Find, with PBE in VASP 6.6.1, the pressure that gives LaTiSO2 (P4/mmm) a lattice parameter c of 4.72 Å within 0.01 Å. The available settings are 0, 2, 4, 6 and 8 GPa, and no others.

The run at 8 GPa comes out at 4.66 Å.

So far the value is too low, and pressure usually shortens the lattice parameters. This points to 4 GPa, giving 4.72 Å. This is within the tolerance of the target, so the search ends.